Which of 9 crystals of space group P3m1 has a minimum direct gap of 3.208 eV, within 0.060 eV? We answer this by calculating the minimum direct gap with PBEsol in VASP, one candidate after the other.

We already have the mean atomic mass for all candidates, as listed here.

| candidate | mean atomic mass (u) |
|---|---|
| LaY2GaO6 | 48.2 |
| ZnHgPbS3 | 94.9 |
| Sc2AlInN4 | 36.0 |
| Al3GaIn4N8 | 45.1 |
| Ge2PbC3 | 64.7 |
| Si7GeC8 | 22.8 |
| Al2BSbP2 | 41.4 |
| Al5In3P8 | 45.4 |
| Zn3TeS2 | 64.6 |

Among crystals of space group P3m1, a higher mean atomic mass has mostly gone with a smaller minimum direct gap in earlier results, and the search uses this to choose the next candidate. The first candidate is Al3GaIn4N8, and its minimum direct gap comes out as 0.539 eV. Too low, so we choose a lower mean atomic mass. The next candidate is Si7GeC8 (22.8 u), which gives 3.225 eV. With 3.225 eV, Si7GeC8 meets the target. In total we needed two runs.